Which of these 8 crystals that contain fluorine has a minimum direct gap of 7.9 eV, to within 0.1 eV? We work through them one at a time with HSE06 in the unnamed code. Keep in mind that the geometries were taken from an r2SCAN relaxation done beforehand. Below is the mean atomic mass of each candidate, known before the search starts.

```
candidate,structure,mean atomic mass (u)
CaF2,Pnnm,26.02
MgF2,rutile,20.77
Li2GeF6,P321,22.28
Li2SiF6,P321,17.33
CaF2,Pnma,26.02
CaF2,P6_3/mmc,26.02
Li2SnF6,P321,27.40
Li2PbF6,P321,37.23
```

Earlier results for crystals that contain fluorine show that those with a higher mean atomic mass mostly have a smaller minimum direct gap. We use this to guide the choice among the candidates. Our first calculation is for Li2PbF6: 5.5 eV. Too low. The next candidate is Li2SnF6, with a lower mean atomic mass of 27.40 u, and it gives 8.0 eV. That is within the tolerance, so this is the crystal we were looking for.